### Finding the strain along [0001] under uniaxial stress that gives AlCu2Ag2 (R3m) the wanted mean nearest-neighbour distance

This part looks for the strain along [0001] under uniaxial stress that gives AlCu2Ag2 (R3m) a mean nearest-neighbour distance of 2.655 Å, within 0.002 Å. All runs use PET-MAD-S 1.6 in UPET. The workflow supports runs at 0, +1.2, +2.4 and +3.6 % and at no other settings.

We start at 0 %, which gives 2.622 Å. The value so far is too low. Since stretching a crystal usually moves its atoms apart, the next setting to try is +1.2 %, which gave 2.634 Å. Drawing a straight line through the last two results puts the target at about +3.3 %. We run at +3.6 %, the closest setting available, and get 2.655 Å. This is close enough to the target of 2.655 Å, and the search ends after three runs.